### Selection of a crystal of prescribed density from crystals that contain platinum

For 16 crystals that contain platinum, the density is computed candidate by candidate with PBE in the unnamed code until one reaches 13.13 g/cm³ within 0.30 g/cm³. Prior values of mean atomic mass for every candidate are given in the table below.

| candidate | mean atomic mass (u) |
|---|---|
| Pt2Si (I4/mmm) | 139.41 |
| Pt5SnPb (P4/mmm) | 185.90 |
| Mn3Fe4Pt (P4/mmm) | 72.91 |
| CoNiPdPt (Pmmm) | 104.78 |
| Ni3Pt (Cu3Au type) | 92.79 |
| NiPtSiGe (Pmc2_1) | 88.62 |
| Ni5Pt (C2/m) | 81.42 |
| PtSi (rock salt) | 111.58 |
| MnFe2Pd7Pt2 (Pmm2) | 108.48 |
| Pt2Ge (I4/mmm) | 154.26 |
| Li2Pt3SN8 (R-3m) | 53.09 |
| Al4Ni3Pt (Pm) | 59.89 |
| NiPd3PtSi5 (P4mm) | 71.35 |
| CoNi6Pt (P4/mmm) | 75.77 |
| MnFe4Co2Pt (P4/mmm) | 73.91 |
| PtRu5 (P-6m2) | 116.74 |

Previous results for crystals that contain platinum establish a tendency for the density to be higher where the mean atomic mass is higher. The search makes use of this.

Initial candidate: Ni3Pt, with 12.62 g/cm³. The result is too low. Next is a crystal with a higher mean atomic mass: CoNiPdPt, with 104.78 u. It gives 12.99 g/cm³. This crystal is therefore identified as the one sought, and no further candidates are examined.